The target is a lattice parameter c of 7.910 Å for LuTi2BiO6 (P4/mmm). A deviation of up to 0.005 Å is acceptable. We change the pressure and calculate with PET-OMat-S in UPET. Only the following settings can be chosen for a run: 0, 2, 4 and 6 GPa.

We begin at 0 GPa. The first run gives 7.974 Å.

The current value is too high. Here the physics helps, since pressure usually shortens the lattice parameters. The next setting is therefore 4 GPa. It gives 7.909 Å. This value lies within the tolerance. The search ends after two runs.